Using VASP 6.6.1 and PBE, we sought the biaxial strain in the (10-10) plane at which the mean nearest-neighbour distance of Ti4AlInO2 (P-6m2) comes to 2.3327 Å, with a tolerance of 0.0020 Å. The possible settings are -1.6, -0.8, 0, +0.8 and +1.6 %, and no others.

At 0 %, the starting value is 2.3230 Å. The value so far is too low. Since stretching a crystal usually moves its atoms apart, the next setting is +1.6 %, which gives 2.3400 Å. A straight line through the last two runs reaches the target near +0.91 %. The nearest available setting, +0.8 %, gives 2.3316 Å. That is within tolerance, so no further run is needed. The search took three runs.